# Tuning the band gap of ZnSnO3 (R3c) by biaxial strain in the (11-20) plane

The question is at which biaxial strain in the (11-20) plane the band gap of ZnSnO3 (R3c) reaches 1.04 eV, within 0.01 eV. I answer it with PBEsol calculations in VASP. Only the following settings can be run: -0.75, 0, +0.75 and +1.5 %.

At 0 % the result is 1.20 eV. Too high. A single run gives no direction, so I added a run at +0.75 % and got 1.12 eV. From the last two runs, a linear estimate points to about +1.50 %, so I chose +1.5 % as the nearest available setting. It gives 1.04 eV. The result is within tolerance of the target, so no further runs are needed. Total: three runs.